Finding the pressure that gives Si2N2O (Cmc2_1) a chosen minimum direct gap

Here the pressure serves as the setting to be tuned. The goal is a minimum direct gap of 5.42 eV for Si2N2O (Cmc2_1), within 0.03 eV, as calculated with AM05 in SIESTA. The available runs cover the settings 0, 1.5, 3 and 6 GPa. No other setting can be run.

The search begins at 3 GPa, which gives 5.55 eV. The value exceeds the target. A second setting, 6 GPa, is tried to see how the result responds. It gives 5.80 eV.

Following a straight line through the two latest results, the target should lie near 1.4 GPa. The run is made at 1.5 GPa and yields 5.42 eV. This value is within the tolerance. The search ends after three runs.